There are 11 crystals that contain indium to choose from. We look for one with a longitudinal speed of sound of 4.098 km/s, within 0.100 km/s. The longitudinal speed of sound is calculated with MACE-MPA-0 in MACE, one candidate at a time. We start from known values. The table shows the volume per atom of each candidate, taken from earlier calculations.

| candidate | structure | volume per atom (Å³) |
|---|---|---|
| InFeCo2 | Heusler | 13.365 |
| AlGaInAs3 | Cm | 25.532 |
| ZnGaIn3CdO8 | R3m | 13.227 |
| GaIn3Sb2P2 | Amm2 | 29.694 |
| ScInN2 | P4/mmm | 12.254 |
| In2AsP | P-4m2 | 28.085 |
| ScAlIn2N4 | R3m | 11.498 |
| In5As4N | R3m | 26.725 |
| LuGaIn2O6 | P-6m2 | 13.182 |
| TiIn3N4 | Pm-3m | 12.411 |
| Ga3In5Ir4 | P-43m | 20.395 |

For crystals that contain indium, earlier results link two properties. A larger volume per atom mostly comes with a lower longitudinal speed of sound. We pick candidates with this in mind.

1. The first candidate is ScInN2. Its longitudinal speed of sound comes out as 7.252 km/s.
2. The result is above the target. The next candidate should have a larger volume per atom. We take In2AsP, whose volume per atom is 28.085 Å³. It gives 4.341 km/s.
3. By a straight line through the last two results, we need a volume per atom of about 29.407 Å³. GaIn3Sb2P2 has 29.694 Å³, the nearest value left. Its result is 3.949 km/s.

The search ends here without a match. Based on the results so far and the rule that guided the search, the wanted crystal should have a volume per atom between 28.085 Å³ and 29.694 Å³. None of the untried candidates has a volume per atom in that range. The closest result was that of GaIn3Sb2P2, with 3.949 km/s. The search took three runs in total.